For Ga3Sb2P (Imm2), the biaxial strain in the (010) plane is to be found at which the density equals 5.45 g/cm³ within 0.01 g/cm³. Runs are made with r2SCAN+rVV10 in VASP. Runs are limited to the following settings: -3.6, -2.4, -1.2 and 0 %.

The initial run is carried out at 0 % and gives 5.27 g/cm³. So far the value is too low. It is known that stretching a crystal usually lowers its density, and the search is therefore moved to -2.4 %, where 5.45 g/cm³ results. The tolerance is met, and no further runs are needed. In all, two runs were made.